Among 12 crystals of space group P3m1, one is sought whose minimum direct gap equals 0.303 eV within 0.070 eV. The candidates are calculated one after the other with SCAN in VASP. The crystal structures had been relaxed with PBEsol before these calculations. Already known for all candidates is the mean atomic mass, listed in the table below.

| candidate | mean atomic mass (u) |
|---|---|
| GeSn2Te2Se | 107.37 |
| Al2GaInP4 | 45.30 |
| Mg2TeS | 52.07 |
| AlIn2Sb3 | 103.65 |
| Y2GaBN4 | 39.30 |
| Al2Ga3InN6 | 38.50 |
| Mg2ZnCdO4 | 36.30 |
| Al2BN3 | 17.80 |
| GaAlAs2 | 61.64 |
| MgZnCd2O4 | 47.31 |
| SrSnCO | 58.59 |
| Cd5PbS6 | 80.13 |

Among crystals of space group P3m1, the minimum direct gap has in earlier results mostly fallen as the mean atomic mass rises, and the search is guided accordingly.

The first crystal calculated is Mg2TeS, with a result of 2.079 eV. The result lies above the target. The next choice is therefore AlIn2Sb3, whose mean atomic mass of 103.65 u is higher. Its result is 0.266 eV. This crystal therefore satisfies the condition, and the search ends after two runs.